Problem: which of 8 crystals of space group P3m1 that contain arsenic has an effective hole mass of 0.21 mₑ, within 0.01 mₑ? We calculate the effective hole mass one candidate at a time, with PBE in GPAW. All crystal structures had been optimized with PBEsol before the calculations. For each candidate, the minimum direct gap is known from earlier work. We list them here.

```
candidate    minimum direct gap (eV)
Al3Ga3As4P2                     1.11
Al3Sb2As                        0.45
AlB2Sb2As                       1.37
AlGaSbAs                        0.31
AlGa2As2P                       1.05
Ga2InAsP2                       0.76
Zn2AsI                          0.35
ScAlIn2As4                      0.59
```

Earlier results for crystals of space group P3m1 that contain arsenic show a trend. Those with a larger minimum direct gap mostly have a larger effective hole mass. We use this to guide the choice. The search begins with Ga2InAsP2, which gives 0.14 mₑ. This is too low. So we choose a crystal with a larger minimum direct gap: AlB2Sb2As, with 1.37 eV. It gives 0.24 mₑ. A straight line through the last two results puts the target at a minimum direct gap of about 1.19 eV. Of the remaining crystals, Al3Ga3As4P2 comes nearest, with 1.11 eV. It gives 0.21 mₑ. This lies within the tolerance. The search therefore stops at this crystal.